**Selection of a crystal with a target volume per atom from crystals that contain zinc**

The question addressed here is which of 12 crystals that contain zinc has a volume per atom of 30.464 Å³, within 0.600 Å³. The volume per atom is calculated with vdW-DF-C09 in SIESTA, one candidate at a time. Prior to the search, the mean atomic mass of each candidate is known. These values are given below.

```
candidate      structure  mean atomic mass (u)
Zn2Al2S5           P-3m1                  38.3
ZnCuO2            P4/mmm                  40.2
LaZn           CsCl type                 102.1
Zn2GeO4           spinel                  38.2
MgZn3Ge2O8          R-3m                  35.3
Mg2ZnO3             Pmmm                  27.0
MgZn2Te3           I-4m2                  89.6
Mg3ZnO4             C2/m                  25.3
TiZnNi2          Heusler                  57.7
LiZnN       half-Heusler                  28.8
ZnNiBi2            P-3m1                 135.5
CaZnCdS3            P3m1                  52.3
```

For crystals that contain zinc, earlier results indicate that the volume per atom is mostly larger where the mean atomic mass is higher. The choice of the next candidate follows this.

The search begins with CaZnCdS3, which gives 24.828 Å³.

This is too low, so a crystal with a higher mean atomic mass is taken next: MgZn2Te3, whose mean atomic mass is 89.6 u. It gives 30.744 Å³.

The result matches the target of 30.464 Å³, so this is the crystal that was looked for.